**Matching a target elastic constant C33 within crystals of three elements**

Among 13 crystals of three elements, I look for one whose elastic constant C33 is 304 GPa within 10 GPa. Each candidate gets its own SevenNet-0 calculation in SevenNet.

Earlier calculations provide the volume per atom for all candidates, as follows.

```
candidate	structure	volume per atom (Å³)
ScIn3O6	R3	12.97
NbSiC2	P6_3mc	12.33
MnNi2Sb	P6_3/mmc	14.74
InAg3O2	R-3m	18.48
Ag2AuSn	P3m1	20.29
TaCo2Ru	P4/mmm	13.06
TaCrC2	R-3m	10.03
Ag3Br2F	P-3m1	21.39
ZnSn2Te3	P-3m1	29.63
K2ZnH4	I4/mmm	14.56
Hf2CO	P-3m1	12.29
VCr2N3	P-6m2	8.47
InAg2Ge	P4/mmm	19.89
```

In earlier results for crystals of three elements, the elastic constant C33 mostly went down when the volume per atom went up. This guides the search.

I start with InAg3O2, which gives 94 GPa. Below the target. A crystal with a smaller volume per atom comes next, ScIn3O6 with 12.97 Å³, giving 197 GPa. That is too low, so I take a crystal with a smaller volume per atom next: VCr2N3, whose volume per atom is 8.47 Å³. It gives 844 GPa. A straight line through the last two results puts the target at a volume per atom of about 12.23 Å³. Of the candidates left, Hf2CO comes nearest, with 12.29 Å³, and it gives 283 GPa. Since this falls short, the next candidate should have a smaller volume per atom. I choose TaCrC2, at 10.03 Å³, and get 308 GPa. With this crystal the search is complete after five runs.